Among 13 crystals that contain magnesium, one with a formation energy of -0.43 eV/atom (tolerance 0.05 eV/atom) is sought. The formation energy is calculated candidate by candidate using PBEsol in VASP 6.6.1. The mean nearest-neighbour distance of each candidate, known from earlier calculations, is listed below.

```json
[
  {"candidate": "Mg2HgSe2S", "structure": "I-4m2", "mean nearest-neighbour distance (Å)": 2.53},
  {"candidate": "MgHgTe2", "structure": "R3m", "mean nearest-neighbour distance (Å)": 2.80},
  {"candidate": "Mg3Cu5", "structure": "C222", "mean nearest-neighbour distance (Å)": 2.61},
  {"candidate": "Mg3Zn5Cd2Te10", "structure": "Pm", "mean nearest-neighbour distance (Å)": 2.68},
  {"candidate": "MgNb6In", "structure": "P-4m2", "mean nearest-neighbour distance (Å)": 2.66},
  {"candidate": "Mg2CdHg3Te6", "structure": "C2", "mean nearest-neighbour distance (Å)": 2.80},
  {"candidate": "MgHfHg2Se4", "structure": "P-3m1", "mean nearest-neighbour distance (Å)": 2.59},
  {"candidate": "MgCdCo2O4", "structure": "Pm", "mean nearest-neighbour distance (Å)": 1.97},
  {"candidate": "KNdMgHg", "structure": "F-43m", "mean nearest-neighbour distance (Å)": 3.41},
  {"candidate": "LiMgSn", "structure": "half-Heusler", "mean nearest-neighbour distance (Å)": 2.75},
  {"candidate": "Mg3TeS2", "structure": "P31m", "mean nearest-neighbour distance (Å)": 2.49},
  {"candidate": "Mg2ZnCdO4", "structure": "Amm2", "mean nearest-neighbour distance (Å)": 1.99},
  {"candidate": "MgZnCd2Te4", "structure": "I-4", "mean nearest-neighbour distance (Å)": 2.70}
]
```

Earlier results for crystals that contain magnesium show that those with a larger mean nearest-neighbour distance mostly have a higher formation energy, which guides the choice of candidate.

1. First, Mg2ZnCdO4 is calculated: -1.93 eV/atom.
2. Too low, so MgHgTe2 is chosen next for its larger mean nearest-neighbour distance of 2.80 Å. Its result is -0.47 eV/atom.

This is the crystal being sought, so the search ends here.